A target effective electron mass among crystals that contain indium

The question is which of 10 crystals that contain indium has an effective electron mass of 0.35 mₑ, within 0.01 mₑ. I calculated the effective electron mass with mBJ in VASP 6.6.1, one candidate at a time. The structures themselves come from an earlier relaxation with PBE, not with the method used here.

These are the band gap values from earlier calculations, one per candidate:

```json
[
  {"candidate": "AlInO3 (R3c)", "band gap (eV)": 4.0},
  {"candidate": "YIn2N3 (Immm)", "band gap (eV)": 1.3},
  {"candidate": "Al3InSb2P2 (Cm)", "band gap (eV)": 1.4},
  {"candidate": "In2SiGeO7 (Cm)", "band gap (eV)": 4.4},
  {"candidate": "In4AsP3 (Cc)", "band gap (eV)": 1.1},
  {"candidate": "AlIn3Sb2P2 (Cm)", "band gap (eV)": 0.7},
  {"candidate": "Al2InAs2P (Imm2)", "band gap (eV)": 1.9},
  {"candidate": "LiMg6InO8 (P4/mmm)", "band gap (eV)": 3.9},
  {"candidate": "In4SbAsP2 (P-42m)", "band gap (eV)": 0.4},
  {"candidate": "AlInSbP (Cm)", "band gap (eV)": 1.1}
]
```

Earlier results for crystals that contain indium show that a larger band gap mostly goes with a larger effective electron mass, so that's a useful guide for picking the next candidate.

The first calculation is for AlInSbP. It gives 0.13 mₑ. That's too low, so next is a crystal with a larger band gap: AlInO3, at 4.0 eV. It gives 0.35 mₑ. It's within the tolerance, so this is the one. Total: two runs.